# Which of the crystals that contain silicon reaches the wanted elastic constant C44?

This report follows a search among 9 crystals that contain silicon. The target is an elastic constant C44 of 83 GPa within 4 GPa, and we calculate each candidate with PET-OMAD-S+D3(BJ) in UPET 0.3.1.

Earlier calculations provide the volume per atom of each candidate, listed below.

```
candidate	structure	volume per atom (Å³)
SiSnC2	P6_3mc	12.8
Si4SnC5	P3m1	11.2
Si5PbC6	P3m1	11.3
LiAlSi2N4	I-4	9.5
Si5GeC4	I-4	11.7
Hf2SiN4	I-42d	11.9
Si3GeO8	R-3	7.6
ZrSi5C6	P31m	11.0
TiSi3C4	P3m1	10.8
```

Earlier results for crystals that contain silicon show that those with a larger volume per atom mostly have a lower elastic constant C44, and this guides the choice. The search begins with Hf2SiN4. Its elastic constant C44 is 117 GPa. Too high. We therefore turn to SiSnC2, whose volume per atom is larger at 12.8 Å³, and obtain 81 GPa. With this result the crystal matches 83 GPa, and the search stops after two runs.